Finding the strain along [0001] under uniaxial stress that gives AlAgO2 (P6_3/mmc) a set volume per atom

At which strain along [0001] under uniaxial stress does AlAgO2 (P6_3/mmc) reach a volume per atom of 11.20 Å³, within 0.02 Å³? r2SCAN calculations in the unnamed code answer this. Only the settings 0, +1, +2 and +3 % are available for runs.

The run at +3 % comes out at 11.25 Å³.
So far the value is too high, and stretching a crystal usually gives it more volume. This points to +2 %, giving 11.16 Å³.
Result: no setting found. 11.20 Å³ falls between the values for +2 % and +3 %. Closest: +2 % (11.16 Å³). Straight-line estimate: about +2.4 %.